We determine, through calculations with rigid-ion Morse in LAMMPS 22 Jul 2025, the pressure at which the lattice parameter c of Ba2TiSnO6 (P4/mmm) equals 7.9791 Å within 0.0050 Å. Runs were possible at 0, 2, 4 and 6 GPa and at no other settings, which limits the question to these points.

The search opens with a run at 0 GPa, which gives 8.0691 Å.
The value so far was too high. Because pressure usually shortens the lattice parameters, the next run used 4 GPa, which gave 8.0072 Å.
The straight line through the two latest points crosses the target at about 5.8 GPa, and the nearest available setting, 6 GPa, yields 7.9791 Å.
The value is therefore acceptable, and the search concludes after three runs in total.